Here are 13 crystals of space group Pm-3n. We want one whose Debye temperature comes to 349.7 K, within 9.0 K. Candidates are calculated one after another with PET-OMAD-S in UPET.

The following table lists the known mean atomic mass of each candidate:

| candidate | mean atomic mass (u) |
|---|---|
| Nb3Pt | 118 |
| Ti3Sb | 66 |
| Ti3Hg | 86 |
| Ti3Pt | 85 |
| Zr3Hg | 119 |
| Cr3Si | 46 |
| W3Si | 145 |
| Cr3Sn | 69 |
| Zr3Au | 118 |
| Al3Pt | 69 |
| GaRe3 | 157 |
| Mo3Si | 79 |
| V3Sb | 69 |

Among crystals of space group Pm-3n, a higher mean atomic mass usually goes with a lower Debye temperature. The search uses this as a guide.

Starting with Mo3Si, we get 527.2 K. The result is too high. The next pick is W3Si, with a higher mean atomic mass of 145 u. It returns 380.4 K. A straight line through the last two results puts the target at a mean atomic mass of about 159 u. Of the candidates left, GaRe3 comes nearest, at 157 u. It gives 287.0 K. The search ends here without a match. Judging by the results so far and the rule that guided the search, the wanted crystal should have a mean atomic mass between 145 u and 157 u. None of the untried candidates falls in that range. The closest result came from W3Si, with 380.4 K.